Goal: a density of 11.77 g/cm³ (tolerance 0.01 g/cm³) for TaNbMo2 (P2/m), by adjusting the strain along [100] under uniaxial stress. Method: PBEsol in VASP. I can only run calculations at the following settings: 0, +1.2, +2.4 and +3.6 %.

The first run, at 0 %, gave 11.84 g/cm³. The last value was too high. Because stretching a crystal usually lowers its density, I chose +1.2 % for the next run, and it gave 11.81 g/cm³. The linear estimate from the two latest runs is +2.8 %. Taking the nearest setting, +2.4 %, I obtained 11.77 g/cm³. The result lies within the tolerance of the target, so no further runs are needed.